## Selecting crystals that contain iron by Debye temperature

Among 11 crystals that contain iron, the one sought has a Debye temperature of 368.4 K, allowing 10.0 K. Its Debye temperature is obtained candidate by candidate with PET-OMat-S in UPET. Each candidate's volume per atom, taken from earlier calculations, is shown in the following table.

| candidate | structure | volume per atom (Å³) |
|---|---|---|
| Fe3Ge | Cu3Au type | 11.992 |
| MnFeCo3Ni3 | P-4m2 | 11.102 |
| ThFe2Si2 | I4/mmm | 15.688 |
| ScFeRh | Imma | 15.504 |
| Mn6FeNi | Pm-3 | 10.847 |
| ZnFeCuMo | P4mm | 13.346 |
| Nb4FeS8 | F-43m | 19.585 |
| ThFe2 | cubic Laves | 16.695 |
| FeCoPt2 | Cmmm | 13.755 |
| MnFeCo2 | P4/mmm | 11.712 |
| Li2FeP2Te6 | P312 | 26.694 |

For crystals that contain iron, earlier results show that the Debye temperature is mostly lower where the volume per atom is larger. This rule guides which candidate comes next.

Starting with MnFeCo3Ni3 gives 456.5 K. Since the result exceeds the target, ScFeRh follows, its volume per atom being larger at 15.504 Å³. The result is 368.2 K. That value meets the target of 368.4 K, so this crystal is the one looked for.